We look for the pressure that brings the volume per atom of WGeO5 (I4mm) to 15.68 Å³ within 0.03 Å³, calculating with PBEsol in VASP 6.6.1. The possible settings for a run are limited to 0, 1.5, 3, 4.5 and 6 GPa, so the answer has to be found among these values.

Starting at 3 GPa, the result is 15.83 Å³. The value so far is too high. Since pressure lowers the volume per atom, the next run moves to 4.5 GPa, which gives 15.67 Å³. The deviation from the target is now within the tolerance. The search therefore ends after two runs.